Finding a crystal with a given volume per atom among crystals of space group I4/mmm

Here is our question. Which of 11 crystals of space group I4/mmm has a volume per atom of 22.2 Å³, within 0.5 Å³? We calculate the volume per atom for one candidate at a time, using PBEsol+D4 in VASP. Here are the candidates with their mean atomic mass. These values are known in advance.

```
candidate  mean atomic mass (u)
Ba2Os                       155
In                          115
Sb                          122
MoSi2                        51
WSi2                         80
Mg3Te                        50
Al2Cu                        39
Ga                           70
HgTe                        164
TiAl3                        32
Cu                           64
```

We can use earlier results for crystals of space group I4/mmm. In these, a higher mean atomic mass usually comes with a larger volume per atom. So the mean atomic mass helps us choose.

First we calculate WSi2. The result is 13.2 Å³. The value lies below the target. The next candidate should have a higher mean atomic mass. Ba2Os has 155 u, and it gives 31.0 Å³. A linear estimate from the last two results places the target near a mean atomic mass of 118 u. The closest remaining candidate is In, at 115 u, giving 24.8 Å³. This search ends without finding the wanted crystal. The results so far narrow the mean atomic mass down to a range. The search rule narrows it in the same way. That range runs from 80 u to 115 u. No untried candidate has a mean atomic mass inside it. The closest we came was In, at 24.8 Å³.